Search among films with (001) faces for a given electron affinity

The question is which of 12 films with (001) faces has an electron affinity of 5.385 eV, within 0.200 eV. The electron affinity is calculated for one candidate at a time with r2SCAN+rVV10 in the unnamed code.

For each candidate, the band gap is already known from earlier calculations:

| candidate | crystal structure | film | band gap (eV) |
|---|---|---|---|
| ZnGeO3(001) | Pnma | 10.0 Å | 2.019 |
| CdO(001) | P4_2/mnm | 7.2 Å | 0.831 |
| TaInO4(001) | P2/c | 10.3 Å | 3.333 |
| MoPbO4(001) | I4_1/a | 6.0 Å | 3.409 |
| TiO2(001) | I4_1/amd | 12.0 Å | 1.760 |
| SrGeF6(001) | Fm-3m | 12.6 Å | 6.828 |
| NaMgF3(001) | Pnma | 8.0 Å | 6.702 |
| BeO(001) | P4_2/mnm | 12.1 Å | 6.129 |
| ZnMoO4(001) | P2/c | 7.3 Å | 2.644 |
| ZrSiO4(001) | I4_1/a | 10.5 Å | 4.558 |
| MgO(001) | rock salt | 12.6 Å | 4.239 |
| BaMoO4(001) | I4_1/a | 9.5 Å | 4.395 |

Among films with (001) faces, a larger band gap has mostly gone with a smaller electron affinity in earlier results. The choice of candidates follows this trend.

First in line is NaMgF3(001), whose electron affinity is 1.706 eV. Since the result is below the target, the next candidate has a smaller band gap. The choice is ZnGeO3(001) (2.019 eV), which gives 5.312 eV. With this result, the crystal sought has been found.